Adjusting the strain along [010] under uniaxial stress to obtain the required minimum direct gap in SiO2 (C2/c)

For SiO2 (C2/c), the strain along [010] under uniaxial stress is sought at which the minimum direct gap equals 6.214 eV within 0.006 eV. The search uses PBEsol+D3(BJ) as implemented in GPAW 26.7.0. The crystal structures were relaxed beforehand with PBEsol, a different method from the one used for the values here. Only the settings -4.5, -3, -1.5 and 0 % are available for these runs.

Starting at −1.5 % yields 6.258 eV. That is too high, but which way to go is not yet known from one run. A trial at −4.5 % gives 6.179 eV. On a linear estimate from the two most recent runs, the target lies near −3.2 %. A run at −3 %, the nearest available setting, gives 6.213 eV. The result is within tolerance, which concludes the search.